## Choosing among crystals of space group P-3c1 to match a set lattice parameter a

The aim is to find a crystal among 13 crystals of space group P-3c1 whose lattice parameter a is 5.6034 Å, accurate to 0.1000 Å. Candidates are run one at a time with PBE in VASP. The following table lists the candidates together with their mean atomic mass, known beforehand.

| candidate | mean atomic mass (u) |
|---|---|
| BaSc2Si2O8 | 32 |
| Co2Cu7P3 | 55 |
| Ta2Fe4O9 | 49 |
| Mg8InNi3 | 40 |
| CaGa2Si2O8 | 28 |
| CaIn2Si2O8 | 35 |
| ZnCr5As3 | 61 |
| MgSc2Si2O8 | 23 |
| CaSc2Si2O8 | 24 |
| Mn2Cu7P3 | 54 |
| Mg3Au | 67 |
| Sc2CdSi2O8 | 30 |
| LiNi2P | 39 |

Previous results for crystals of space group P-3c1 point to a trend: a higher mean atomic mass mostly comes with a larger lattice parameter a. The search follows this trend.

The search begins with CaSc2Si2O8, giving 5.3779 Å. This is below the target, so we move to a crystal with a higher mean atomic mass, namely CaGa2Si2O8 (28 u), which gives 5.2203 Å. Against the rule of thumb, CaGa2Si2O8 ends up further from the target. The mean atomic mass is therefore only part of the picture, and the search continues. Since the value is too low, a crystal with a higher mean atomic mass comes next. That is BaSc2Si2O8, at 32 u, and it yields 5.5568 Å. The result meets the target of 5.6034 Å, so this is the crystal we wanted.